**Finding the biaxial strain in the (001) plane that gives Ge3Sn5O8 (P4mm) the wanted minimum direct gap**

In this exercise, the biaxial strain in the (001) plane is varied until the minimum direct gap of Ge3Sn5O8 (P4mm) lies within 0.006 eV of 0.864 eV. The minimum direct gap is calculated with r2SCAN+rVV10 in VASP. For this exercise, the available settings are limited to -0.75, 0, +0.75 and +1.5 %.

Starting at 0 %, the result is 0.933 eV. This is too high, and a single run does not show which way to go, so a second run is made at +1.5 %. It gives 0.866 eV. Since this is within the tolerance, no further runs are needed. In total the search took two runs.